This section searches 15 crystals that contain tungsten for a formation energy of −0.795 eV/atom within 0.080 eV/atom, calculating one candidate at a time with r2SCAN in GPAW.

Known values of the mean atomic mass for the candidates are as follows.

\begin{tabular}{lr}
\hline
candidate & mean atomic mass (u) \\
\hline
WMo2N3 (P-6m2) & 69.63 \\
HfWO5 (C2/m) & 63.19 \\
W2Mo2Si5Ge3 (Pm) & 76.49 \\
ZrWN (Cm) & 96.36 \\
Ti2WGe6 (C222) & 79.48 \\
TaW2Mo2C5 (P-6m2) & 80.06 \\
TaWSiC (R3m) & 101.22 \\
Pt3WSi4 (Pm) & 110.18 \\
WMo2 (CdI2 type) & 125.25 \\
Pd3Rh5W (Imm2) & 113.07 \\
VWN2 (P-6m2) & 65.70 \\
CrW2MoO12 (Imm2) & 44.23 \\
WSnTe4 (Imma) & 135.49 \\
WSe3 (P-42\_1m) & 105.19 \\
V2WN3 (P-62c) & 54.62 \\
\hline
\end{tabular}

Among crystals that contain tungsten, a higher mean atomic mass has mostly gone with a higher formation energy in earlier results, and the choice is made accordingly. The first calculation, for TaW2Mo2C5, yields a formation energy of −0.239 eV/atom. Being above the target, the result points to a crystal with a lower mean atomic mass. For HfWO5, with 63.19 u, the calculation gives −2.894 eV/atom. A straight line through the two latest results reaches the target at a mean atomic mass near 76.53 u. With 76.49 u, W2Mo2Si5Ge3 is the nearest remaining candidate and gives −0.224 eV/atom. Joining the two most recent results by a straight line indicates a mean atomic mass of about 73.65 u. Among those left, WMo2N3 (69.63 u) lies nearest and gives −0.402 eV/atom. Since the value is too high, the search moves to a lower mean atomic mass and takes VWN2 (65.70 u), which yields −0.754 eV/atom. The crystal thus meets the target of −0.795 eV/atom, and no further candidate is examined.